Identifying which of the aluminium-doped crystals that contain gallium meets a set change in volume per atom

This search looked for a crystal among 13 aluminium-doped crystals that contain gallium whose change in volume per atom was 0.4 % to within 0.1 %. Each candidate was calculated separately with r2SCAN+rVV10 in the unnamed code. For each candidate, distance to the site's neighbours was available from earlier calculations and is shown here.

| candidate | crystal structure | defect | mean distance to neighbours (Å) |
|---|---|---|---|
| AgGaS2 | I-42d | Al-doped, cell of 64 atoms | 2.2555 |
| Ca2Ga2O5 | Ima2 | Al-doped, cell of 36 atoms | 1.9313 |
| GaCuHg2S4 | I-4 | Al-doped, cell of 32 atoms | 2.3053 |
| GaSb | zinc blende | Al-doped, cell of 54 atoms | 2.6562 |
| Ti3Ga | P6_3/mmc | Al-doped, cell of 24 atoms | 2.8272 |
| GaN | wurtzite | Al-doped, cell of 48 atoms | 1.8925 |
| LaGaO3 | R-3c | Al-doped, cell of 40 atoms | 1.9105 |
| Ti2GaN | P6_3/mmc | Al-doped, cell of 32 atoms | 2.8828 |
| GaS | P6_3/mmc | Al-doped, cell of 32 atoms | 2.3383 |
| Ga2Te5 | I4/m | Al-doped, cell of 56 atoms | 2.6441 |
| Zn2GaCuS4 | I-42m | Al-doped, cell of 32 atoms | 2.2821 |
| GaAgO2 | Pna2_1 | Al-doped, cell of 32 atoms | 1.7605 |
| Ga3InN4 | P6_3mc | Al-doped, cell of 32 atoms | 1.9055 |

For aluminium-doped crystals that contain gallium, earlier results indicated that change in volume per atom mostly rose with distance to the site's neighbours, with a larger distance to the site's neighbours giving a larger change in volume per atom. Candidates were chosen accordingly. For the first candidate, Al-doped Ga2Te5, the calculated change in volume per atom was 0.1 %. The result was below the target, so the next candidate had a larger distance to the site's neighbours. This was Al-doped Ti3Ga (2.8272 Å), which gave 0.4 %. With a result within the tolerance around the target of 0.4 %, this crystal was taken as the match after two runs.